Aim: find the biaxial strain in the (110) plane at which the maximum zone-centre phonon frequency without LO shift of KLiSe (P4/nmm) reaches 372 cm⁻¹, within 1 cm⁻¹. Calculations with PBEsol in GPAW 26.7.0 answer this. The choice of setting is limited to -0.75, 0, +0.75 and +1.5 %.

Run 1 is at 0 %. It gives 375 cm⁻¹.

The result lies above the target. A second run at +0.75 % is needed to find the direction. It gives 372 cm⁻¹. This lies within the tolerance. The search is complete after two runs.